I want to know at which share of O replaced by F the lattice parameter c of ZrO2 (I4_1/amd) comes to 10.63 Å, within 0.04 Å. To find out, I run PBEsol calculations in the unnamed plane-wave code. I can only run the calculation at the following settings: 0, 5, 12.5 and 25 %.

My first run is at 12.5 %. The result is 10.44 Å. The value so far is too low, but I do not yet know which way to go. A second run at 5 % gives 10.56 Å. If I draw a straight line through the last two results, it meets the target near 0.6 %. I run the closest available setting, 0 %, and obtain 10.65 Å. The result is close enough to the target, so I end the search after three runs.